For Zn (Cmcm), find the share of Zn replaced by Ag that gives a density of 7.54 g/cm³, within 0.20 g/cm³. Method PBEsol, program VASP 6.6.1. Runs are possible only at 0, 25, 50, 75 and 100 %.

Run 1, at 75 %, gives 10.12 g/cm³. The value is above target. One run does not show which way to go, so 25 % is tried next, giving 8.64 g/cm³. Still short of the target. Continuing to 0 % gives 7.60 g/cm³. This is within tolerance, and the search ends after three runs.